Candidate by candidate, PET-MAD-S 1.6 calculations in UPET test 11 crystals of three elements for a transverse speed of sound within 0.090 km/s of 3.651 km/s. Each candidate's volume per atom comes from earlier calculations and appears in the table below.

```
candidate  structure  volume per atom (Å³)
CaSi6N8         Imm2                11.675
K4SbP2          Cmcm                32.991
In4Se3S        Pm-3m                24.576
Zr2SN2      P6_3/mmc                14.596
Hg5Se2S3         R3m                27.562
KBeSb       P6_3/mmc                27.785
AlGa2As3       I-4m2                22.861
Ba2SnS4         Ama2                30.778
TaNbN2         P-3m1                10.650
Ge2SnN4        I-42d                12.447
HfZnP2           R3m                22.541
```

For crystals of three elements, earlier results link the two properties in opposite directions: where the volume per atom is larger, the transverse speed of sound is mostly lower. That pattern steers the search. We begin with Ba2SnS4, which gives 1.953 km/s. To raise the value, we try HfZnP2, with a volume per atom of 22.541 Å³, which is smaller. It returns 1.783 km/s. The value for HfZnP2 moves the wrong way. Other factors besides the volume per atom are at work, so we keep searching. Since the value lies below the target, we choose TaNbN2 for its smaller volume per atom, 10.650 Å³. Its result is 3.953 km/s. A straight line through the last two results puts the target at a volume per atom of about 12.305 Å³. Of the remaining candidates, Ge2SnN4 comes nearest with 12.447 Å³, and it gives 3.683 km/s. That matches the target of 3.651 km/s, and the search ends after four runs.